# Finding the biaxial strain in the (010) plane that gives Mn2CrNi3P3 (Amm2) the wanted volume per atom

Here the target is a volume per atom of 11.20 Å³ for Mn2CrNi3P3 (Amm2), within 0.02 Å³, and the quantity we vary is the biaxial strain in the (010) plane. Calculations are done with PET-OMat-S in UPET 0.3.1. Keep in mind that calculations are available only at -3, -2, -1 and 0 %, so the answer has to be one of these settings.

A first run at −3 % gives 11.07 Å³. So far the result is too low. Recall that stretching a crystal usually gives it more volume. Following that, we try −2 % next and obtain 11.20 Å³. This meets the target of 11.20 Å³ within the tolerance, so no further runs are needed.